Target: a pressure of 3 GPa ± 1 GPa for MgS (CsCl type). Runs with r2SCAN in the unnamed code vary the volume per atom until the target is met. Runs are possible only at 16.326, 16.847, 17.889 and 18.41 Å³.

A run at 17.889 Å³ opens the search with -2 GPa. With the value too low, the search turns to 16.326 Å³, because a smaller volume means a higher pressure. The run gives 5 GPa. A linear estimate places the target at about 16.77 Å³. Since 16.847 Å³ is the nearest available setting, the next run uses it and gives 2 GPa. This meets the target of 3 GPa within the tolerance, and the search stops.